PBEsol calculations in SIESTA 5.4.2 locate the biaxial strain in the (001) plane that gives FeNi2Pt (Pmmm) a density of 12.900 g/cm³, within 0.010 g/cm³. We can run calculations only at -0.8, 0, +0.8 and +1.6 %.

Starting at 0 %, the result is 12.799 g/cm³. The current result is too low, and stretching a crystal usually lowers its density. The search therefore tries -0.8 % next and obtains 12.906 g/cm³.

This lies within the tolerance around the target of 12.900 g/cm³, so the search stops after two runs. Interpolating the results gives about -0.755 % for exactly 12.900 g/cm³.